# Which of the crystals of space group I4/mmm that contain selenium has the transverse speed of sound we want

Here is how I searched the 9 crystals of space group I4/mmm that contain selenium for one with a transverse speed of sound of 1.605 km/s, to within 0.050 km/s. Each transverse speed of sound was calculated separately with PBEsol in VASP 6.6.1.

I started from the known mean atomic mass of each candidate, listed in the table below.

```
candidate,mean atomic mass (u)
K6SeS2,41.96
Li6SeS2,20.53
Na6SeS2,31.23
SnPb2Se3,128.34
SnPb4Se2S3,120.16
BaAu2Se2,137.84
TlCu2Se2,97.88
SnPb2SeS2,112.70
SnPb4Se5,134.24
```

The choice was guided by earlier results for crystals of space group I4/mmm that contain selenium, where those with a higher mean atomic mass mostly have a lower transverse speed of sound.

The first candidate was K6SeS2, with a transverse speed of sound of 2.167 km/s.

Since the result was above the target, I moved to TlCu2Se2, with a higher mean atomic mass of 97.88 u, and got 1.572 km/s.

That makes this crystal the one being looked for, and the search stops here.